Goal: find the pressure at which Al2Ga2GeO8 (C2/m) has a minimum direct gap of 3.21 eV, within 0.02 eV. We use PW91 calculations in GPAW. Structure relaxation was done with PBEsol prior to the calculations listed here. Values are available at 0, 1.5, 3 and 6 GPa. Other settings have no entries.

The first run, at 0 GPa, gives 3.12 eV. The first run used a setting at one end of the range. Its result was too low. Only settings on one side are left. The next run uses 3 GPa and gives 3.28 eV.

A linear estimate from the last two runs gives about 1.7 GPa. We run at the nearest setting, 1.5 GPa, and get 3.20 eV. This is close enough to 3.21 eV. The search is complete.